To find a crystal among 14 crystals that contain barium with a formation energy of -2.727 eV/atom (within 0.090 eV/atom), I calculated candidates one at a time using PBEsol in GPAW 26.7.0. From earlier calculations, the volume per atom of each candidate is already known:

```
candidate	volume per atom (Å³)
BaTi2SnO6 (Fm-3m)	12.27
BaW2O6 (P-31m)	15.31
BaCaCd2Si2 (Pmm2)	26.47
BaNi2SbAs (I4mm)	20.85
BaMg2PbSb (Pmm2)	29.47
Ba2Hf2Bi3Br3 (P-6m2)	31.66
BaSi (Cmcm)	30.39
Ba2NbSbTe6 (P-3m1)	33.47
Ba4Si5Ge3 (C2)	25.79
BaSn2PbO6 (I4mm)	13.88
Ba3SeO2 (P-3m1)	25.06
Ba2TiSnO6 (Fm-3m)	13.30
BaNbCrPbO6 (F-43m)	12.53
BaNbS3 (P6_3/mmc)	22.50
```

Earlier results for crystals that contain barium show that those with a larger volume per atom mostly have a higher formation energy, which helps guide the choice.

I began with Ba2Hf2Bi3Br3 and got a formation energy of -0.986 eV/atom.

Too high. Moving to a smaller volume per atom, the next candidate is BaW2O6 at 15.31 Å³, giving -2.285 eV/atom.

That is too high, so a crystal with a smaller volume per atom comes next: BaTi2SnO6, whose volume per atom is 12.27 Å³. It gives -2.721 eV/atom.

So BaTi2SnO6 does it, giving -2.721 eV/atom, after three runs.